Tuning the Debye temperature of CdTe (zinc blende) by share of Te replaced by Se

The aim was to find the share of Te replaced by Se at which the Debye temperature of CdTe (zinc blende) reached 161.4 K, within 1.0 K. This was done with SevenNet-l3i5 calculations in SevenNet. The calculations were restricted to the settings 0, 25, 50, 75 and 100 %, and no other values were accessible.

The first value obtained, at 75 %, was 164.2 K. The value was too high. Since one run alone did not show which way to go, a second run followed at 50 %, giving 157.7 K. No setting met the tolerance. The neighbouring settings 50 % and 75 % bracketed the target of 161.4 K, and the nearer result came from 75 %, at 164.2 K. Linear interpolation between them placed the target at about 64 %.